The aim is the thickness of a film with (11-20) faces giving Al2SbP (P3m1) a surface energy of 0.559 J/m², within 0.007 J/m², found by r2SCAN calculations in the unnamed code. Values exist only at 6.1, 10.2, 14.3 and 18.4 Å, with no intermediate settings.

At 14.3 Å the result is 0.532 J/m².

As the value is too low and the trend unknown, a second run at 10.2 Å yields 0.559 J/m². The result matches the target of 0.559 J/m² within the tolerance, so the search ends after two runs.